# Selecting a crystal from crystals of three elements by its mean nearest-neighbour distance

The task is to identify, among 12 crystals of three elements, a crystal whose mean nearest-neighbour distance equals 1.9369 Å within 0.0300 Å. Calculations are performed with r2SCAN in the unnamed plane-wave code for one candidate at a time. The candidates are listed below together with their mean atomic mass, which is known beforehand.

| candidate | structure | mean atomic mass (u) |
|---|---|---|
| Zn2CdTe3 | P3m1 | 104 |
| CsSnI3 | cubic perovskite | 126 |
| PtRhRu2 | P4mm | 125 |
| ZnCdO2 | R3m | 52 |
| VSiC2 | P-4m2 | 26 |
| Zr2RuB | P6_3/mmc | 74 |
| Al2RhIr | Heusler | 87 |
| Sc4Co7Ge6 | Im-3m | 60 |
| LaCoO3 | cubic perovskite | 49 |
| ZrVSi2 | P4/mmm | 50 |
| Ti3VSi4 | Pmmm | 38 |
| ZrNi4Cu | F-43m | 65 |

Since earlier results for crystals of three elements show a larger mean nearest-neighbour distance mostly accompanying a higher mean atomic mass, this relation serves as a guide in the search.

For PtRhRu2, with which the search opens, the result is 2.6563 Å. Because the last result is too high, we move to ZrNi4Cu, whose mean atomic mass of 65 u is lower. The calculation yields 2.4788 Å. To bring the value down toward the target, a crystal with a lower mean atomic mass is chosen next: VSiC2, at 26 u, which gives 1.9162 Å. Since the value falls inside the tolerance, the search ends here with this crystal as the one sought.